There are 10 crystals of three elements to choose from. We want a band gap of 6.203 eV, with a tolerance of 0.200 eV. VASP computes one candidate at a time with G0W0@PBE. A separate relaxation with r2SCAN gave the crystal structures.

Below, each candidate appears with its known mean atomic mass.

```
candidate         mean atomic mass (u)
ScAlN2 (P4/mmm)                  24.99
YTaO4 (P-4m2)                    55.64
Li3BrO (Pm-3m)                   23.34
GaBO3 (R-3c)                     25.71
BAsO4 (I-4)                      24.95
AlIn2As3 (I-4m2)                 80.23
ZrMoN2 (P-6m2)                   53.80
TaVO5 (Pm)                       44.56
Al2SbP (P3m1)                    51.67
Mg4CBr4 (I4/mmm)                 47.65
```

Earlier results for crystals of three elements show a pattern. Those with a higher mean atomic mass mostly have a smaller band gap. This guides the choice.

We start with Al2SbP. The result is 1.064 eV.

The value is too low. We choose Li3BrO, whose mean atomic mass is lower, at 23.34 u. It returns 6.332 eV.

This crystal meets the target of 6.203 eV. The search stops here.